We want the volume per atom of Al2O3 (C2/m) to come to 9.68 Å³, within 0.02 Å³, and ask which biaxial strain in the (001) plane achieves this. The answer comes from PET-OMAD-S+D3(BJ) calculations in UPET 0.3.1. Only the settings 0, +1, +2 and +3 % are open to calculation, and no values in between can be tried.

We begin at 0 % and obtain 9.28 Å³. So far the value is too low. Physics gives a clear hint here: stretching a crystal usually gives it more volume. Following that hint, we move to +2 % and obtain 9.55 Å³.

The last two points, joined by a straight line, reach the target at about +3.0 %. At +3 %, the nearest setting, the result is 9.69 Å³. This result lies within the tolerance, which completes the search.

The table below lists all runs described above, in the order in which they were carried out.

| strain (%) | volume per atom (Å³) |
|---|---|
| 0 | 9.28 |
| 2 | 9.55 |
| 3 | 9.69 |